Using G0W0@PBE in VASP, we will search for the strain along [111] under uniaxial stress at which the band gap of SiC (zinc blende) comes to 2.03 eV, allowing a deviation of 0.01 eV. The structures used here were relaxed beforehand with a different method, PBEsol. In this tutorial, the only settings we can run are 0, +1.5, +3 and +4.5 %.

To begin, a run at +1.5 % yields 2.17 eV. Since the result is too high and a single run cannot show the direction, we try 0 % next, which gives 2.22 eV. Using a straight line through the two latest results, the estimate is about +5.7 %. The closest setting we can use is +4.5 %, and it yields 2.03 eV. That is within the tolerance of the target, so the search is finished.

Here is a summary of all the runs, arranged in the order in which they were performed.

\begin{tabular}{lr}
\hline
strain (\%) & band gap (eV) \\
\hline
1.5 & 2.17 \\
0 & 2.22 \\
4.5 & 2.03 \\
\hline
\end{tabular}